We want to know at what strain along [001] under uniaxial stress the volume per atom of Li3AlMo2As2O14 (P-1) comes to 11.68 Å³, give or take 0.02 Å³. To find out, we run PBE in VASP. The available settings are -2.4, -1.2, 0, +1.2 and +2.4 %. Nothing in between can be computed.

Our starting point is 0 %, with a result of 11.60 Å³.

A value that is too low has to be corrected, and because stretching a crystal usually gives it more volume, the correction means going to +2.4 %. That run gives 11.77 Å³.

A straight line through the last two runs reaches the target at about +1.1 %. The nearest setting available is +1.2 %, which gives 11.68 Å³.

This is within the tolerance of the target, so the search stops here.